Finding the biaxial strain in the (0001) plane that gives ZnSnO3 (R3c) a chosen mean nearest-neighbour distance

The target is a mean nearest-neighbour distance of 2.0426 Å for ZnSnO3 (R3c), within 0.0020 Å. The setting to vary is the biaxial strain in the (0001) plane. Each run uses PBE+D3(BJ) in SIESTA. The available settings are 0, +1, +2 and +3 %. No others can be used.

At 0 %, the first run yields 2.0308 Å. The value so far is too low. We know that stretching a crystal usually moves its atoms apart. The next setting is therefore +1 %. It gives 2.0417 Å. The result is close enough to 2.0426 Å. No further run is needed.